### Locating a target maximum zone-centre phonon frequency without LO shift within crystals that contain selenium

PBE calculations in the unnamed plane-wave code are used to identify, among 8 crystals that contain selenium, a crystal whose maximum zone-centre phonon frequency without LO shift equals 119.55 cm⁻¹ within 8.00 cm⁻¹. One candidate is calculated at a time. Below, the candidates are given with the volume per atom known from earlier calculations.

| candidate | structure | volume per atom (Å³) |
|---|---|---|
| Co2SeS | P-6m2 | 13.55 |
| Zn2PbSe2S | P-3m1 | 21.53 |
| Zn2SeS | R3m | 21.82 |
| MgCdSe2 | P3m1 | 28.33 |
| Rb2Se | antifluorite | 44.57 |
| CdPb2TeSe2 | Immm | 29.50 |
| Zr2Ge2SeO | P4mm | 17.42 |
| Mg2Zn2TeSe3 | P3m1 | 26.86 |

Candidates are selected on the basis that, for crystals that contain selenium, earlier results mostly link a larger volume per atom with a lower maximum zone-centre phonon frequency without LO shift.

The search begins with Zn2PbSe2S, for which a maximum zone-centre phonon frequency without LO shift of 212.05 cm⁻¹ is calculated. The value exceeds the target, so a candidate with a larger volume per atom is chosen. For CdPb2TeSe2 (29.50 Å³), 116.12 cm⁻¹ is obtained. This crystal is therefore the one sought, and the search was ended after two runs.